Which of these 15 crystals that contain tin reaches a mean nearest-neighbour distance of 2.2548 Å? A miss of up to 0.0400 Å is allowed. We compute the mean nearest-neighbour distance of one candidate after another, using SevenNet-l3i5 in SevenNet.

We start from the mean atomic mass, which is known for all candidates:

```
candidate   structure  mean atomic mass (u)
Sr2SnPbO6       Fm-3m                    60
La2ZnSnO6         R-3                    56
HfSn3Se2S6         C2                    74
Si3SnO8            C2                    28
Ge6SnC             Cm                    71
Cu2AuSn         F-43m                   111
Ge3SnO8            P2                    39
Ni2AuSn         P-6m2                   108
SiGeSn           Pmma                    73
HfGeSn2O8         P-1                    51
Fe2RuSn         F-43m                    83
MgSnB2O6          R-3                    26
CoRu2Sn         Pm-3m                    95
SiSnC2            R3m                    43
ZnSn3        P6_3/mmc                   105
```

Earlier results for crystals that contain tin show a pattern. Those with a higher mean atomic mass mostly have a larger mean nearest-neighbour distance. This guides our choice. Ge3SnO8 comes first. Its mean nearest-neighbour distance is 1.9043 Å. That is too low. So we pick a crystal with a higher mean atomic mass: Sr2SnPbO6, whose mean atomic mass is 60 u. It gives 2.2512 Å. The search ends here. This crystal is the one.